Crystals of space group Pnma: a search on volume per atom

There are 11 crystals of space group Pnma to choose from. We want one whose volume per atom is 9.4 Å³, to within 0.6 Å³. The volume per atom is calculated for each candidate in turn, with the unnamed code at the PBEsol level.

For all candidates, the mean atomic mass is known in advance:

```
candidate,mean atomic mass (u)
ZrRuP,74.4
CaF2,26.0
Co2P,49.6
HfO2,70.2
PbO2,79.7
Bi2S3,102.8
YF3,36.5
MgO2,18.8
SnSe,98.8
RhGe,87.8
Ni2Ge,63.3
```

In earlier results for crystals of space group Pnma, candidates whose mean atomic mass is higher mostly have a volume per atom that is larger. We rely on this when choosing. Candidate 1 is CaF2. It gives 12.2 Å³. Too high. We move to a lower mean atomic mass and try MgO2 (18.8 u). The result is 9.8 Å³. With 9.8 Å³, MgO2 is close enough to 9.4 Å³. We stop here after two runs.